Dependence of the volume per atom of NaMnP (P4/nmm) on biaxial strain in the (100) plane

For NaMnP (P4/nmm), the aim is a volume per atom of 16.01 Å³ within 0.01 Å³, reached by varying the biaxial strain in the (100) plane. The runs use PBEsol in the unnamed plane-wave code. Runs can be carried out at -1.5, -1, -0.5 and 0 %, and at no other setting.

The search begins at 0 %, where the result is 16.09 Å³. It is known that stretching a crystal usually gives it more volume. As the result so far is too high, the search moves to -0.5 %, where the value is 16.01 Å³. The target of 16.01 Å³ is thereby met within the tolerance, and the search ends after two runs.